**Matching a set band gap within crystals of space group Cm that contain arsenic**

We look among 9 crystals of space group Cm that contain arsenic for one whose band gap is 0.78 eV, to within 0.04 eV. Each candidate is calculated separately with PBE in CP2K. All structures were first relaxed with r2SCAN. The calculations here then started from them.

For each candidate we already have the mean atomic mass:

```
candidate    mean atomic mass (u)
Al2Ga2InAs5                 68.28
GaB5Sb2As4                  55.58
Nb8As3P5                    70.18
GaB5Sb3As3                  59.48
TaNbW2As8                  103.41
Al4GaAs5                    55.23
Al3Sb2As                    66.56
In6SbAs3P2                  91.45
GaAlAs2                     61.64
```

For crystals of space group Cm that contain arsenic, earlier results point one way: a higher mean atomic mass mostly comes with a smaller band gap. The choice of candidate follows this.

First candidate: Nb8As3P5. Its band gap comes out at 0.00 eV. Since that is too low, we pick a crystal with a lower mean atomic mass, namely Al4GaAs5 at 55.23 u. It gives 1.53 eV. On a straight line through the last two points, the target needs a mean atomic mass of roughly 62.56 u. Nearest among those left: GaAlAs2, at 61.64 u. It gives 1.01 eV. A linear estimate puts the required mean atomic mass at about 64.48 u. Among the remaining crystals Al3Sb2As, at 66.56 u, is nearest. Its result is 0.76 eV. That fits, so the search stops with this crystal after four runs.